The search concerns which of 9 crystals of space group Imm2 that contain nitrogen has a formation energy of -0.2774 eV/atom to within 0.0500 eV/atom. Candidates are evaluated one by one using PET-OMAD-S+D3(BJ) in UPET 0.3.1. Below, the candidates are given with the volume per atom known from earlier calculations.

```
candidate	volume per atom (Å³)
AlB2N3	7.2
YScInN3	12.4
YScAlN3	11.1
GaIn2N3	13.8
Al2In5As6N	23.8
Ga4PN3	13.1
GaIn2AsN2	17.0
YScGaN3	11.5
ScAlB10N12	9.2
```

Earlier results for crystals of space group Imm2 that contain nitrogen show that a larger volume per atom mostly goes with a higher formation energy, and this trend is used to guide the choice of candidates.

Calculation of the first candidate, YScGaN3, gives -1.3964 eV/atom.

The result lies below the target, and the next candidate is therefore GaIn2AsN2, whose volume per atom is larger at 17.0 Å³. A value of -0.1230 eV/atom is obtained.

A smaller volume per atom is sought next because the value is too high, and GaIn2N3, with a volume per atom of 13.8 Å³, gives -0.2436 eV/atom.

This crystal is therefore the one sought, and the search was ended after three runs.